Searching films that contain tin for a wanted value of ionisation energy

Out of 13 films that contain tin, the aim was to find one with an ionisation energy of 8.733 eV, allowing 0.200 eV. Candidates were calculated one after another with HSE06@PBE in GPAW. Before these calculations, the crystal structures had been relaxed with PBE. Each candidate's band gap had been calculated earlier. The values were as follows.

| candidate | crystal structure | film | band gap (eV) |
|---|---|---|---|
| SnPbTeSe(11-20) | R3m | 8.9 Å | 1.255 |
| Si2Sn(100) | I-4m2 | 4.1 Å, H-capped | 2.046 |
| HfSnS4(110) | Imma | 5.2 Å | 2.123 |
| Cs2SnCl6(111) | Fm-3m | 12.4 Å | 4.087 |
| Zr2SiSnO8(100) | I-4m2 | 10.2 Å | 4.300 |
| GeSnO4(010) | P2_1/c | 4.7 Å | 3.474 |
| SnSiO4(100) | – | 9 Å, O at the surface | 3.587 |
| CdSnO3(100) | C2/m | 5.8 Å | 2.288 |
| Zr2SnO6(010) | – | 8 Å, Sn at the surface | 3.258 |
| SnPbTeS(11-20) | R3m | 4.4 Å | 1.763 |
| SnO2(001) | rutile | 6.5 Å | 2.210 |
| SnPbO2(11-20) | R3m | 3.8 Å | 2.968 |
| SnCO4(100) | I-4 | 9.7 Å | 3.736 |

For films that contain tin, earlier results indicated that a larger band gap mostly went with a higher ionisation energy. We used this to choose among the candidates.

A first run was made for SnCO4(100), giving 9.695 eV. The last value exceeded the target, so SnPbO2(11-20), with its smaller band gap of 2.968 eV, was calculated next, giving 5.219 eV. A straight line through the last two results put the target at a band gap of about 3.571 eV. Of the remaining candidates, SnSiO4(100) came nearest, at 3.587 eV, and gave 8.779 eV. With the value inside the tolerance around the target of 8.733 eV, this crystal was the answer, found after three runs.